Adjusting biaxial strain in the (0001) plane to reach a target density in Te (P3_121)

At which biaxial strain in the (0001) plane does the density of Te (P3_121) reach 6.474 g/cm³, within 0.009 g/cm³? Calculations with PBE+D3(BJ) in the unnamed plane-wave code answer the question. Calculations are available only at 0, +0.8, +1.6 and +2.4 %.

A first run at 0 % yields 6.600 g/cm³.

The value found up to this point is too high. Stretching a crystal usually lowers its density, so the search moves to +0.8 %, where the result is 6.537 g/cm³.

A linear estimate from the two latest runs gives about +1.60 %. Running at +1.6 %, the closest available setting, yields 6.474 g/cm³.

This meets the target of 6.474 g/cm³ within the tolerance, which ends the search.